Finding the biaxial strain in the (001) plane that gives Co2Pt4Ge3 (Amm2) the wanted in-plane stress

For Co2Pt4Ge3 (Amm2) we search for the biaxial strain in the (001) plane that gives an in-plane stress of 0.68 GPa within 0.10 GPa. Each run is a PBE calculation in CP2K. Runs are possible only at -1, -0.5, +0.5 and +1 %.

Our first setting is -0.5 %. It gives -0.74 GPa.

The current result is too low. It helps to recall that more stretching needs more tensile stress. Following that, we moved to +0.5 %, with a result of 0.72 GPa. This is close enough to the target of 0.68 GPa, and the search stops after two runs.